### Crystals that contain antimony: screening by effective electron mass

Among 13 crystals that contain antimony, one with an effective electron mass of 0.255 mₑ within 0.020 mₑ is sought. PBE calculations in VASP treat one candidate at a time. Structures used here come from an earlier relaxation with PBEsol. The table lists the band gap of every candidate, taken from earlier calculations.

| candidate | structure | band gap (eV) |
|---|---|---|
| Ca4BiSbO | I4mm | 0.83 |
| BaCaMg4Sb4 | P2/m | 0.72 |
| NbGe2SbO6 | Amm2 | 1.66 |
| TaSbO5 | Cmcm | 1.26 |
| PbSbS2Br | C2/m | 1.22 |
| NbSn2SbO6 | Amm2 | 1.20 |
| BaTaSbO6 | P312 | 2.77 |
| Al2Ga2Sb3As | Cm | 0.39 |
| Ba2ScSbO6 | P4/mmm | 0.67 |
| Al2Ga3Sb3P2 | Imm2 | 0.39 |
| Sr2NbSbO6 | Amm2 | 2.60 |
| Al6Sb3As2P | Pm | 0.60 |
| TaAl2SbO8 | Cm | 2.92 |

Earlier results for crystals that contain antimony show that those with a larger band gap mostly have a larger effective electron mass. This trend guides the choice of candidates, and it applies only to crystals that contain antimony.

BaTaSbO6 comes first and gives 0.569 mₑ. Too high: the search moves to a smaller band gap, choosing NbGe2SbO6 (1.66 eV). The result is 0.451 mₑ. The next candidate, TaSbO5, has a smaller band gap of 1.26 eV and gives 0.428 mₑ. Above target, so a smaller band gap is needed. Ca4BiSbO, at 0.83 eV, gives 0.207 mₑ. This is too low, so a crystal with a larger band gap is next: NbSn2SbO6, with 1.20 eV. It gives 0.391 mₑ. The search did not find the wanted crystal. Its band gap should fall between 0.83 eV and 1.20 eV, going by the rule followed and the results from five runs. No candidate left untried lies in that interval. The closest result was for Ca4BiSbO, with 0.207 mₑ.